For Na3Cr3GeO8 (P2/m), we want the strain along [010] under uniaxial stress that gives a uniaxial stress of 5.76 GPa within 0.60 GPa. Calculations with PBEsol in VASP settle this. Keep in mind that runs can be done only at -2, -1, +1 and +2 %.

Our first run is at -1 %. It yields -2.86 GPa. Because more stretching needs more tensile stress, a value that is too low calls for +2 % next. This run gives 5.42 GPa. The result lies within the tolerance, and the search is done after two runs.